To find the biaxial strain in the (0001) plane that brings the minimum optical phonon frequency of ZrN (NiAs type) to 183.40 cm⁻¹ within 2.00 cm⁻¹, a series of r2SCAN calculations was run in VASP. Calculations are, however, available only at -3, -1.5, 0, +1.5 and +3 %, so the answer must be drawn from these settings alone.

Starting at 0 %, one obtains 177.71 cm⁻¹. This is too low, and a single run does not show in which direction to proceed, so a second run is made at +1.5 %. It gives 168.28 cm⁻¹.

A linear estimate from the last two points places the target near -0.9 %, so the next run is at -1.5 %, the closest setting available. It gives 184.19 cm⁻¹. The target of 183.40 cm⁻¹ is reached at -1.5 %, with a value of 184.19 cm⁻¹, after three runs.